In this example, the question is at which biaxial strain in the (001) plane the density of ScN (rock salt) reaches 4.33 g/cm³, within 0.01 g/cm³. To answer it, we run calculations with PBE in CP2K. Keep in mind that runs can only be done at the following settings: -3, -2, -1 and 0 %.

To begin, a run at 0 % yields 4.27 g/cm³. So far the value is too low. Since stretching a crystal usually lowers its density, the next setting should lie on the side this points to, so we try -2 %. It gives 4.39 g/cm³. Using a straight line through the two latest results, the estimate is about -1.0 %. The closest setting we can use is -1 %, and it yields 4.33 g/cm³. Here the result matches the target of 4.33 g/cm³ within the tolerance, and the search ends.